In this section I try to find which of 11 crystals that contain lutetium has a band gap of 1.4 eV to within 0.2 eV, calculating the band gap of one candidate after another with AM05 in SIESTA. These calculations start from crystal structures which had been relaxed with PBE beforehand.

The mean atomic mass of every candidate is already known and is listed in the table below.

| candidate | structure | mean atomic mass (u) |
|---|---|---|
| LuYAl2O6 | P-3m1 | 41.4 |
| LaLuAl2O6 | R32 | 46.4 |
| LuScP2 | P4/mmm | 70.5 |
| LuNbO4 | P2/c | 55.3 |
| La2LuAl3O9 | Cmmm | 45.2 |
| LaLuAl2O6 | I-42m | 46.4 |
| LuAu | CsCl type | 186.0 |
| LuYO3 | P3m1 | 62.4 |
| LuCrO3 | Pnma | 55.0 |
| LuAl3O6 | R3 | 35.2 |
| Lu6InAu | Pm-3 | 170.2 |

Previous results for crystals that contain lutetium reveal a tendency for a higher mean atomic mass to accompany a smaller band gap, and the candidates were chosen with this in mind.

The first candidate is LuScP2, whose band gap comes out as 0.0 eV.

Because the last result is too low, LuAl3O6 was taken next, as its mean atomic mass of 35.2 u is lower, and the calculation gives 4.8 eV.

A straight line through the last two results puts the target at a mean atomic mass of about 60.2 u. Of the remaining candidates, LuYO3 comes closest with 62.4 u, and it gives 4.1 eV.

Because none of the untried candidates has a mean atomic mass between 62.4 u and 70.5 u, which is where the results and the search rule place the wanted crystal, we stopped after three runs. The closest value belonged to LuScP2, namely 0.0 eV.